This search covers 13 crystals of space group F-43m. The aim is a degree of spin polarisation near the Fermi level of 29 %, with a tolerance of 4 %, and the degree of spin polarisation near the Fermi level is computed with r2SCAN in VASP for one candidate at a time. We did not relax the structures with the same method. They had been relaxed with PBEsol before these calculations. Below is the mean atomic mass of each candidate, which is available before any of the new calculations.

| candidate | mean atomic mass (u) |
|---|---|
| GdScFe4 | 71 |
| KLaHfRuO6 | 55 |
| AlCoNiRu | 61 |
| MnCoNi2 | 58 |
| CoNiCuRu | 71 |
| TaNbMn4 | 82 |
| CoNi2Ru | 69 |
| VAlFeCo | 48 |
| NbNi4Sn | 74 |
| GdScIr4 | 162 |
| AlCu2Mo | 63 |
| SrCaTaRuO6 | 51 |
| MnInFeCo | 71 |

A useful guide comes from earlier results for crystals of space group F-43m: where the mean atomic mass is higher, the degree of spin polarisation near the Fermi level is mostly lower.

1. The first candidate is CoNiCuRu, and its degree of spin polarisation near the Fermi level comes out as 38 %.
2. The result is above the target, which points to a crystal with a higher mean atomic mass. Next is TaNbMn4 (82 u), giving 30 %.

This is within the tolerance, so this crystal is the one sought.